The question is which of 13 crystals of three elements has an estimated Vickers hardness of 10.6 GPa, within 0.9 GPa. The estimated Vickers hardness is calculated for one candidate at a time, with LDA in the unnamed code. The following table lists the bulk modulus of the candidates. Each value is taken from earlier calculations.

```
candidate  structure  bulk modulus (GPa)
Si2Ge3C        I-4m2                 103
Si7Ge8Sn       F-43m                  80
Si3SnC4        P-43m                 205
In4SbAs3       P-43m                  56
Ga2AsP          P3m1                  82
Si7SnC8        F-43m                 216
Si2Sn3C        I-4m2                  79
In4As3P        P-43m                  62
B4P3N             Cm                 199
Al2AsP          P3m1                  82
In4SbN3        P-43m                 102
In4PN3         P-43m                 118
SiSn3C4        P-43m                 163
```

Within crystals of three elements, crystals with a higher bulk modulus mostly show a higher estimated Vickers hardness. This comes from earlier results. It guides which candidate we try.

We start with In4SbAs3. The calculation gives 3.8 GPa. The value lies below the target. So the next candidate should have a higher bulk modulus. We take Si2Ge3C, whose bulk modulus is 103 GPa. The result is 10.1 GPa. This is within the tolerance of the target. This crystal is the one we were looking for.